The task is to find, among 8 films with (110) faces, a crystal whose maximum atomic spin moment is 1.9 μB to within 0.1 μB. I run vdW-DF-cx calculations in SIESTA for one candidate after another.

For each candidate, the density of states near the Fermi level is known from earlier calculations and is given here.

```json
[
  {"candidate": "V2MnCo(110)", "crystal structure": "P4/mmm", "film": "6.1 Å", "DOS within 0.2 eV of the Fermi level (states/eV per atom)": 0.85},
  {"candidate": "FeCoPt2(110)", "crystal structure": "–", "film": "8 Å, Co at the surface", "DOS within 0.2 eV of the Fermi level (states/eV per atom)": 1.16},
  {"candidate": "NiPt(110)", "crystal structure": "P4/mmm", "film": "9.5 Å", "DOS within 0.2 eV of the Fermi level (states/eV per atom)": 1.60},
  {"candidate": "FeNiPt2(110)", "crystal structure": "–", "film": "8 Å, Ni at the surface", "DOS within 0.2 eV of the Fermi level (states/eV per atom)": 0.86},
  {"candidate": "MnFePt2(110)", "crystal structure": "–", "film": "8 Å, Mn at the surface", "DOS within 0.2 eV of the Fermi level (states/eV per atom)": 0.85},
  {"candidate": "Co3Ni(110)", "crystal structure": "P4/mmm", "film": "3.4 Å", "DOS within 0.2 eV of the Fermi level (states/eV per atom)": 1.33},
  {"candidate": "FePt(110)", "crystal structure": "–", "film": "8 Å, Fe at the surface", "DOS within 0.2 eV of the Fermi level (states/eV per atom)": 1.12},
  {"candidate": "MnNi(110)", "crystal structure": "CsCl type", "film": "10.3 Å", "DOS within 0.2 eV of the Fermi level (states/eV per atom)": 0.63}
]
```

I choose the next candidate using a trend from earlier results: in films with (110) faces, a higher density of states near the Fermi level mostly comes with a smaller maximum atomic spin moment. I begin the search with MnNi(110) and obtain a maximum atomic spin moment of 3.7 μB. The result lies above the target. Next I take FeCoPt2(110), with a higher density of states near the Fermi level of 1.16 states/eV per atom, and obtain 3.0 μB. Since the value is too high, I choose a crystal with a higher density of states near the Fermi level, namely Co3Ni(110) at 1.33 states/eV per atom. Its result is 1.8 μB. With this crystal I have found the one with 1.9 μB, after three runs in all.